The goal is the thickness of a film with (110) faces that brings the mean nearest-neighbour distance of BSi2As (I-42d) to 2.044 Å, within 0.001 Å. We calculate with PBEsol in VASP 6.6.1. A run is possible at 3.6, 5.4, 7.2 and 9 Å, and at no setting in between or beyond.

Starting at 3.6 Å, the calculation gives 2.003 Å.

The search opens at the extreme setting, and the result falls short of the target. Settings on one side are all that is left, and the next run, at 7.2 Å, yields 2.044 Å. With this result inside the tolerance, the search is complete.